Which biaxial strain in its plane gives Cu2WS4 (single layer) the wanted mean nearest-neighbour distance

Runs with r2SCAN in VASP determine at which biaxial strain in its plane the mean nearest-neighbour distance of Cu2WS4 (single layer) equals 2.2643 Å, within 0.0010 Å. The search is limited to the settings 0, +1, +2 and +4 %.

We start at 0 % and obtain 2.2550 Å. The value so far is too low. Since stretching a crystal usually moves its atoms apart, the search moves to +2 %, which gives 2.2617 Å. Continuing in the same direction, we run at +4 %, which returns 2.2690 Å. Between +2 % and +4 % there is no further setting, and the target of 2.2643 Å sits between their results. Neither is within the tolerance. The search reports +2 % as the closest, at 2.2617 Å, and estimates by a straight line that the target lies near +2.7 %.